A search over biaxial strain in the (001) plane for a given density in Cu2HgSiTe4 (I-42m)

We want to find the biaxial strain in the (001) plane at which Cu2HgSiTe4 (I-42m) has a density of 6.29 g/cm³, within 0.01 g/cm³. The runs are done with MACE-MPA-0, using MACE 0.3.16. We should keep in mind that runs can only be made at the following settings: -3.6, -2.4, -1.2 and 0 %.

The first run, at 0 %, gives 6.17 g/cm³. The value so far is too low. Since stretching a crystal usually lowers its density, the next setting should lie on the side this indicates, and so we take −2.4 %, which gives 6.29 g/cm³. That lies within the tolerance of the target, so the search ends here.